For 10 crystals that contain scandium, the band gap is computed candidate by candidate with MS2 in GPAW until one reaches 1.8 eV within 0.1 eV. Previously calculated mean nearest-neighbour distances for all candidates are as follows.

| candidate | mean nearest-neighbour distance (Å) |
|---|---|
| ScAl3N4 (P-43m) | 1.936 |
| ScAlN2 (P3m1) | 1.941 |
| ScRhSe (half-Heusler) | 2.619 |
| ScGaPd2 (Heusler) | 2.736 |
| ScCuNF (P3m1) | 1.943 |
| ScHF2 (P4/mmm) | 1.982 |
| ScAgO2 (R-3m) | 2.081 |
| ScAg (CsCl type) | 2.951 |
| ScPd2Sn (Heusler) | 2.821 |
| ScRhS (half-Heusler) | 2.562 |

For crystals that contain scandium, a smaller band gap is mostly found together with a larger mean nearest-neighbour distance, according to earlier results. Candidates are chosen accordingly. The search starts with ScAlN2: 3.4 eV. Since the result is too high, the next candidate has a larger mean nearest-neighbour distance. ScRhS, with 2.562 Å, gives 0.0 eV. The value falls short of the target. ScAgO2, whose mean nearest-neighbour distance is smaller at 2.081 Å, is calculated next. It gives 2.2 eV. We find no crystal that meets the criterion. The expected mean nearest-neighbour distance lies between 2.081 Å and 2.562 Å, as inferred from the computed values and the rule used to select candidates. None of the candidates not yet computed has a mean nearest-neighbour distance in that range. The closest computed value, 2.2 eV, belongs to ScAgO2.